### Locating a prescribed transverse speed of sound within crystals of space group C2/m

The task is to find a crystal with a transverse speed of sound of 4.29 km/s, within 0.10 km/s, among 9 crystals of space group C2/m. Each candidate is calculated separately with MACE-MPA-0 in MACE 0.3.16. For each candidate, the mean atomic mass is known in advance, as listed below.

| candidate | mean atomic mass (u) |
|---|---|
| Li3Al2GaO6 | 20 |
| HfTi2SiO8 | 36 |
| Fe3Ni2 | 57 |
| Mg4ZnS5 | 32 |
| Pt6SiGe3 | 142 |
| Zr6C5 | 55 |
| Mg6ZnCdO8 | 28 |
| Ti4AlN5 | 29 |
| BaSr2Ca15 | 51 |

Among crystals of space group C2/m, a higher mean atomic mass has in earlier results mostly gone together with a lower transverse speed of sound. The search draws on this tendency.

For BaSr2Ca15, the first candidate, the calculation yields 1.96 km/s. The next candidate, Li3Al2GaO6, has a lower mean atomic mass of 20 u, since the last result was too low. It gives 4.97 km/s. The straight line through the previous two results points to a mean atomic mass of about 27 u. The nearest candidate left is Mg6ZnCdO8, whose mean atomic mass is 28 u. The result is 4.25 km/s. This value is close enough to the target of 4.29 km/s. The search among the crystals ends here.